Picking a crystal from the crystals that contain bismuth by its formation energy

Target: a formation energy of -0.53 eV/atom, within 0.07 eV/atom, among 15 crystals that contain bismuth. Calculations are PBE in VASP, one candidate per run.

The mean atomic mass is already known for every candidate and is listed below.

\begin{tabular}{lrr}
\hline
candidate & structure & mean atomic mass (u) \\
\hline
AlGa5Bi6 & Cm & 136 \\
Ti2BiSbO6 & Cm & 52 \\
RbKBi2O4 & C2 & 76 \\
AlBi3O6 & Cm & 75 \\
InCuSnBi & P3m1 & 127 \\
Sc2InBi3 & P-6m2 & 139 \\
LiTl2Bi3Se6 & C2/m & 126 \\
Au3Bi2 & P-3m1 & 202 \\
BiSbAs2O10 & P-1 & 46 \\
NaNbBi2O6 & P4mm & 63 \\
SrBi & Cmcm & 148 \\
NaRu2BiO6 & Cmm2 & 53 \\
Zr2Co2BiSb & R3m & 105 \\
Mg10GaBi & C2 & 43 \\
GaBiO3 & C2/m & 65 \\
\hline
\end{tabular}

I go by a trend among crystals that contain bismuth: a higher mean atomic mass usually comes with a higher formation energy.

For AlBi3O6, the first candidate, the result is -1.52 eV/atom.

The result is below the target, so I picked Sc2InBi3, with a higher mean atomic mass of 139 u. Result: -0.32 eV/atom.

The linear estimate from the last two results is a mean atomic mass of about 128 u. The closest remaining candidate is InCuSnBi, at 127 u, which gives 0.08 eV/atom.

InCuSnBi went the wrong way, contrary to the rule of thumb. Clearly the mean atomic mass is not the only factor. To bring the value down I chose RbKBi2O4, whose mean atomic mass of 76 u is lower. Its result is -1.37 eV/atom.

A straight line through the last two results puts the target at a mean atomic mass of about 106 u. Among those left, Zr2Co2BiSb comes nearest (105 u), and it gives -0.60 eV/atom.

This is within tolerance, so the search ends here after five runs.